Target change in volume per atom search in bismuth-doped crystals

Which of 11 bismuth-doped crystals has a change in volume per atom of 0.415 %, within 0.100 %? The change in volume per atom is calculated with PET-OMat-S in UPET, one candidate at a time. From earlier calculations, each candidate has a known distance to the site's neighbours:

| candidate | crystal structure | defect | mean distance to neighbours (Å) |
|---|---|---|---|
| CdSe | wurtzite | Bi-doped, cell of 36 atoms | 2.824 |
| HfTi3C3N | R3m | Bi-doped, cell of 32 atoms | 2.399 |
| Si7Sn | R3m | Bi-doped, cell of 32 atoms | 2.656 |
| CaPd2Ge2 | I4/mmm | Bi-doped, −1.5% biaxial strain in the (001) plane, cell of 25 atoms | 2.774 |
| RbOs2O6 | Fd-3m | Bi-doped, cell of 36 atoms | 2.260 |
| GaAlSb2 | P-4m2 | Bi-doped, cell of 32 atoms | 2.760 |
| Al2AsP | Pm | Bi-doped, cell of 48 atoms | 2.659 |
| ScInTe2 | R3m | Bi-doped, cell of 28 atoms | 3.061 |
| MgZnSn2O6 | R3 | Bi-doped, cell of 40 atoms | 2.255 |
| TiMoN2 | P3m1 | Bi-doped, cell of 32 atoms | 2.395 |
| Li2S | Immm | Bi-doped, +3.6% biaxial strain in the (110) plane, cell of 24 atoms | 2.724 |

Among bismuth-doped crystals, earlier results show that a larger distance to the site's neighbours mostly goes with a smaller change in volume per atom, and the choice follows this.

The first candidate is Bi-doped CaPd2Ge2, and its change in volume per atom comes out as 2.367 %. With the value too high, Bi-doped ScInTe2 is tried next for its larger distance to the site's neighbours of 3.061 Å. Result: -0.196 %. Too low. Turning to a smaller distance to the site's neighbours, the next candidate is Bi-doped CdSe (2.824 Å), which gives 1.900 %. Between 2.824 Å and 3.061 Å is where the distance to the site's neighbours of the wanted crystal should lie, judging by the results so far and the rule used for the search. No untried candidate lies in that range, so the search ends without a result. The closest value, -0.196 %, belongs to Bi-doped ScInTe2.